The task is to find, among 13 crystals that contain gallium, a crystal with a minimum direct gap of 1.13 eV, give or take 0.10 eV. We compute the candidates one by one with LDA in VASP 6.6.1.

For each candidate, the mean nearest-neighbour distance is known from earlier calculations:

```
candidate   structure  mean nearest-neighbour distance (Å)
Al3Ga2As5         R3m                                2.436
GaInTe3        Cmc2_1                                2.660
LaGaO3           R-3c                                2.042
GaInSe2         P-3m1                                2.534
AlGa2InP4          Pm                                2.362
AlGaIn2As4      P-4m2                                2.491
GaN          wurtzite                                1.930
Ga3InSe3S        P3m1                                2.447
YScGa2N4         P2/m                                2.170
Al2GaN3        P6_3mc                                1.892
LiGaO2         P4/mmm                                1.892
GaIn2P3            Cm                                2.412
Sc2Al3GaN6       P3m1                                2.077
```

In crystals that contain gallium, a smaller minimum direct gap mostly goes with a larger mean nearest-neighbour distance, according to earlier results. This guides the search.

We start with Ga3InSe3S, which gives 0.77 eV. Too low. Next is AlGa2InP4, whose mean nearest-neighbour distance is smaller, at 2.362 Å. The result is 1.16 eV. This crystal fits, and the search is done after two runs.